## Mean nearest-neighbour distance among crystals that contain gallium

Out of 13 crystals that contain gallium, which one has a mean nearest-neighbour distance of 1.21 Å (within 0.03 Å)? To find out, we calculated the mean nearest-neighbour distance for the candidates one after the other, using PBE+D3(BJ) in Quantum ESPRESSO.

The table below lists the mean atomic mass of each candidate, which we already know.

| candidate | structure | mean atomic mass (u) |
|---|---|---|
| Al2GaBN4 | Cm | 23.8 |
| AlGaP2N4 | Pmm2 | 26.8 |
| NaGaH4O4 | P2/m | 16.1 |
| Ga8Se7S | P3m1 | 71.4 |
| AlGaAsN | P-6m2 | 46.4 |
| GaN | wurtzite | 41.9 |
| GaInO2 | P-6m2 | 54.1 |
| AlGa | Aem2 | 48.4 |
| Ga4In4Se7S | P3m1 | 82.7 |
| Ga4PN3 | Imm2 | 44.0 |
| GaAlSb2 | P-4m2 | 85.1 |
| GaInS2 | P6_3mc | 62.2 |
| GaTe | P6_3/mmc | 98.7 |

Previous results for crystals that contain gallium suggest that the mean atomic mass and the mean nearest-neighbour distance tend to rise together: a higher mean atomic mass mostly means a larger mean nearest-neighbour distance. We let this guide our choice. We started with GaTe, which gives 2.56 Å. This is too high, so next we tried a crystal with a lower mean atomic mass: Al2GaBN4, whose mean atomic mass is 23.8 u. It gives 1.75 Å. The result is too high. NaGaH4O4, with a mean atomic mass of 16.1 u, is a candidate with a lower mean atomic mass, and it gives 1.21 Å. This matches 1.21 Å within the tolerance, so the search is over.